**Sr2PtTeO6 (I4/m): adjusting pressure to reach a target lattice parameter a**

This search concerns Sr2PtTeO6 (I4/m): which pressure gives a lattice parameter a of 5.6736 Å, within 0.0040 Å? Each run is a PET-MAD-S 1.6 calculation in UPET. The settings available for the runs are 0, 2, 4 and 6 GPa, and no others.

The search opens with a run at 0 GPa, which gives 5.6985 Å. The value so far is too high. Since pressure usually shortens the lattice parameters, we move to 4 GPa, which gives 5.6462 Å. Following a straight line through the two latest results, the target should lie near 1.9 GPa. The run at 2 GPa, the nearest setting, gives 5.6718 Å. The result matches the target within the tolerance, so we stop here.